**Finding the strain along [001] under uniaxial stress at which Al2O3 (C2/m) reaches a chosen transverse strain**

The aim here is to find the strain along [001] under uniaxial stress at which the transverse strain of Al2O3 (C2/m) reaches −0.3 %, within 0.1 %. This is done with calculations using PBEsol in VASP. It should be kept in mind that runs are possible only at -2, -1, +1 and +2 %.

The first run, at −2 %, gives 0.6 %.

Because a crystal that is stretched in one direction usually shrinks across it, and the value at this point is too high, it makes sense to move to +1 %. This run gave −0.3 %. This is within the tolerance of the target, so the search ends here.